Among 10 crystals with the zinc-blende structure, we look for one that reaches a minimum direct gap of 1.64 eV, within 0.10 eV, calculating each candidate with r2SCANh in VASP. A relaxation with PBEsol precedes these calculations and supplies the structures. Each candidate comes with a known mean atomic mass, as listed below:

```
candidate	mean atomic mass (u)
CdS	72
AlSb	74
GaAs	72
SnC	65
InSb	118
MgTe	76
CdSe	96
GaSb	96
BeSe	44
ZnSe	72
```

Earlier results for crystals with the zinc-blende structure guide the search. In these crystals, the minimum direct gap is mostly smaller when the mean atomic mass is higher. The first candidate, InSb, gives 0.58 eV. This is too low, so the next candidate has a lower mean atomic mass: CdSe, with 96 u. It gives 1.64 eV. This value meets the target of 1.64 eV, so the search has found its crystal.